The Debye temperature of crystals that contain gold: finding a match to a target

One at a time, 10 crystals that contain gold are calculated with r2SCAN in the unnamed code until one has a Debye temperature of 206.69 K, within 3.00 K. The volume per atom of the candidates, taken from earlier calculations, is listed below.

\begin{tabular}{lrr}
\hline
candidate & structure & volume per atom (Å³) \\
\hline
Y2Au2SO3 & Pm & 18.240 \\
Ga2Au & CdI2 type & 17.920 \\
Y3Au3Se4S2 & R3 & 26.251 \\
Au2BrCl & I4\_1md & 27.562 \\
Rb2CuAuO2 & C2/m & 25.494 \\
Au2HgSiTe4 & I-42m & 30.962 \\
LuAu & CsCl type & 21.515 \\
AuPt & P4/mmm & 16.325 \\
AlGaAu2O4 & R-3m & 11.575 \\
AgAu & P4/mmm & 17.332 \\
\hline
\end{tabular}

The choice is guided by earlier results for crystals that contain gold: where the volume per atom is larger, values of Debye temperature are mostly lower.

1. The first result, for AlGaAu2O4, is 386.15 K.
2. The value is too high, so Rb2CuAuO2 is tried next for its larger volume per atom of 25.494 Å³. It gives 140.17 K.
3. A straight line through the last two results puts the target at a volume per atom of about 21.730 Å³. Of the crystals left, LuAu comes nearest (21.515 Å³), and it gives 207.32 K.

The search therefore ends here with the crystal sought.